To find a crystal among 12 crystals of the Cu3Au type with an elastic constant C44 of 102.9 GPa, within 10.0 GPa, the candidates were calculated one by one with vdW-DF-cx, using SIESTA.

The table below lists the mean nearest-neighbour distance of the candidates, as obtained in earlier calculations.

```
candidate  mean nearest-neighbour distance (Å)
TaIr3                                    2.753
Fe3Pt                                    2.601
ScIn3                                    3.168
ScGa3                                    2.889
YIn3                                     3.244
YAl3                                     3.001
NbIr3                                    2.752
YPb3                                     3.421
ScAl3                                    2.899
NbRh3                                    2.729
TaRh3                                    2.730
YPt3                                     2.882
```

In selecting candidates, I relied on the trend found earlier for crystals of the Cu3Au type: those with a larger mean nearest-neighbour distance mostly showed a lower elastic constant C44.

Starting with YIn3, the elastic constant C44 was found to be 32.9 GPa. The value fell short of the target, and ScIn3, whose mean nearest-neighbour distance of 3.168 Å was smaller, was calculated next. It gave 26.1 GPa. Contrary to the rule of thumb, ScIn3 moved the result away from the target. The mean nearest-neighbour distance evidently did not decide the outcome on its own, and the search went on. To bring the value up, the search moved to a smaller mean nearest-neighbour distance: YAl3, with 3.001 Å, gave 66.3 GPa. Based on a linear estimate from the last two results, the target corresponded to a mean nearest-neighbour distance of about 2.849 Å. Next came YPt3, the nearest remaining candidate (2.882 Å), which gave 107.5 GPa. This crystal met the target within the tolerance, which concluded the search after four runs.